Search among crystals of space group Imm2 for a target minimum direct gap

Calculations with r2SCAN+D3(BJ) in the unnamed plane-wave code are made for one candidate at a time, to find which of 11 crystals of space group Imm2 has a minimum direct gap of 0.9 eV within 0.1 eV.

Earlier calculations give the following values of the formation energy for the candidates.

| candidate | formation energy (eV/atom) |
|---|---|
| In5AsP3N | -0.2280 |
| Ga5AsP3N | -0.3941 |
| WMo3S8 | -1.0510 |
| BaCaZr2O6 | -3.6016 |
| LuGaO3 | -2.9090 |
| Cd3SeS2 | -0.8088 |
| Ga5AsP4 | -0.5038 |
| Ga3Sb2P | -0.2761 |
| AlB3N4 | -0.9534 |
| Al5AsP3N | -0.7106 |
| AlB3As4 | 0.4277 |

Earlier results for crystals of space group Imm2 show that a higher formation energy mostly goes with a smaller minimum direct gap. This is used to guide the choice. Cd3SeS2 is calculated first and yields 1.3 eV. Since the target has been exceeded, Ga5AsP4 is chosen for its higher formation energy of -0.5038 eV/atom, and it gives 1.8 eV. With Ga5AsP4, the search moves away from the target despite the rule of thumb, indicating that the formation energy is not all that counts. Further candidates are considered. Since the target has been exceeded, AlB3As4 is chosen for its higher formation energy of 0.4277 eV/atom, and it gives 0.4 eV. The last two results, joined by a straight line, suggest a formation energy of about 0.0950 eV/atom. Among those left, In5AsP3N (-0.2280 eV/atom) is closest, and it gives 0.3 eV. The value obtained for In5AsP3N does not follow the expected tendency and moves away from the target. The formation energy alone is thus not decisive, and the search proceeds. As the value is too low, Ga5AsP3N is calculated next, its formation energy being lower at -0.3941 eV/atom. The result is 0.9 eV. The target is met by this crystal, so no further candidates are examined.